**Screening crystals of space group I4/mmm by density**

Which of 12 crystals of space group I4/mmm has a density of 2.36 g/cm³, within 0.40 g/cm³? We calculate the density with PBE in VASP, one candidate at a time.

The table below lists the mean atomic mass of each candidate, which is already known.

```
candidate   mean atomic mass (u)
Na2Zn2Sn                    59.1
Hf3Te                      165.8
TlSn2                      147.3
Hf                         178.5
CrN2                        26.7
PtSe2                      117.7
Be4Se3                      39.0
Sc2GaSbAs2                  71.9
In2CuO4                     51.0
NaY3                        72.4
Li2V                        21.6
ScAs4                       68.9
```

The choice of candidate is guided by earlier results for crystals of space group I4/mmm, in which a higher mean atomic mass mostly came with a higher density. For PtSe2, the first candidate, the calculated density is 9.62 g/cm³. Since the result is above the target, we look for a lower mean atomic mass. Li2V, at 21.6 u, gives 2.23 g/cm³. Since this is close enough to 2.36 g/cm³, we have found the crystal and stop here after two runs.